We want the pressure at which HfSnO4 (P-4m2) has a lattice parameter a of 3.524 Å, to within 0.002 Å. The runs use MS2 in GPAW. The available settings are 0, 3, 6, 9 and 12 GPa. There are no runs at any other setting.

First run, at 0 GPa: 3.562 Å. We know that pressure usually shortens the lattice parameters. With the current value too high, that points to 6 GPa, and the run there gives 3.536 Å.

On a straight line through the last two results, the target sits at about 8.8 GPa. At 9 GPa, the nearest setting, we get 3.523 Å. Inside the tolerance. The search finishes after three runs.